**Finding the strain along [0001] under uniaxial stress that gives AlGa4InN6 (P3m1) the wanted density**

We look for the strain along [0001] under uniaxial stress that gives AlGa4InN6 (P3m1) a density of 5.903 g/cm³, within 0.007 g/cm³. Each run is a PET-MAD-S 1.6 calculation in UPET. You can run the calculation at -3, -2, -1 and 0 %, but at no other setting.

The first run is at −3 %. It gives 5.982 g/cm³. The value so far is too high. Since stretching a crystal usually lowers its density, we move to −2 %. It gives 5.950 g/cm³. We draw a straight line through the last two results. It meets the target at about −0.5 %. We run at −1 %, the closest setting we have, and get 5.917 g/cm³. The result moved toward the target but did not reach it. So we go on to 0 % and get 5.884 g/cm³. The closest result is 5.917 g/cm³, from −1 %. It is still outside the tolerance. The target 5.903 g/cm³ lies between the results for the neighbours −1 % and 0 %. A straight line between these results crosses the target at about −0.6 %.